Finding the pressure that gives BaClF (P4/nmm) a target effective hole mass

At what pressure does BaClF (P4/nmm) reach an effective hole mass of 1.57 mₑ, to within 0.01 mₑ? To find out, we run r2SCAN calculations in GPAW at several settings. Calculations are possible at 0, 1.5, 3 and 4.5 GPa, and at no other settings.

At 3 GPa, the first calculation comes out at 1.48 mₑ. Too low so far. A second run at 4.5 GPa will show which direction to take, and it gives 1.41 mₑ. The last two results, joined by a straight line, point to about 1.1 GPa. Running at the nearest available setting, 1.5 GPa, gives 1.56 mₑ. This is within the tolerance of the target, so the search stops here.